# Crystals that contain tin with a given band gap

The search seeks, among 11 crystals that contain tin, one with a band gap of 2.900 eV to within 0.100 eV, calculating each candidate in turn with WC in Quantum ESPRESSO 7.5. The calculations use structures relaxed earlier with PBEsol. The mean atomic mass of each candidate is already known:

```
candidate            structure  mean atomic mass (u)
Sr2SnO4                   Cmce                 51.14
ZnCdSn2O4               P4/mmm                 59.90
Ge2SnSe2S                 P3m1                 75.66
FeSn2                   I4/mcm                 97.75
Cu4Hg2GeSnS8              Amm2                 68.95
CuSn4                     Ccce                107.68
ZrPdSn            half-Heusler                105.45
BaSnO3        cubic perovskite                 60.81
BaSrSnO4                Cmc2_1                 58.24
Zr4Zn3SnO12               Im-3                 43.59
BaSn2PbO6                 Imm2                 67.79
```

Earlier results for crystals that contain tin show that those with a higher mean atomic mass mostly have a smaller band gap, which guides the choice of candidates.

Starting with CuSn4, the result is 0.000 eV. Too low, so the search turns to a lower mean atomic mass, choosing ZnCdSn2O4 (59.90 u), which gives 0.000 eV. Since the value is too low, Zr4Zn3SnO12 follows, with its lower mean atomic mass of 43.59 u. The result is 3.432 eV. From the last two results, a linear estimate gives a mean atomic mass of about 46.12 u. The closest candidate left is Sr2SnO4 (51.14 u), which gives 2.924 eV. This crystal is therefore the one sought, and the search ends.